### A search of crystals of space group R-3m for a target elastic constant C12

In this example we ask which of 11 crystals of space group R-3m has an elastic constant C12 of 140.60 GPa, within 6.00 GPa. The elastic constant C12 is calculated for one candidate at a time, using PET-OMat-S in UPET. For each candidate, the mean nearest-neighbour distance is known from earlier calculations and is shown below.

| candidate | mean nearest-neighbour distance (Å) |
|---|---|
| Ta4Nb3C7 | 2.23 |
| Hf5CN4 | 2.27 |
| Ac4CdHgGe2 | 3.44 |
| Nb3CrN4 | 2.16 |
| CeY | 3.51 |
| Fe2Ni2AsP | 2.27 |
| TiNbAl2Co4 | 2.53 |
| Cd2SbBr | 3.02 |
| GaAuTe2 | 2.92 |
| Y4MgScRu2 | 3.05 |
| ZnAlGa | 2.60 |

For crystals of space group R-3m, earlier results suggest a simple rule: where the mean nearest-neighbour distance is larger, the elastic constant C12 is mostly lower. We let this rule guide the search.

For the first run we choose TiNbAl2Co4, and obtain 107.30 GPa. The result lies below the target. We therefore turn to Hf5CN4, which has a smaller mean nearest-neighbour distance of 2.27 Å, and obtain 143.98 GPa. This crystal meets the target within the tolerance, which concludes the search.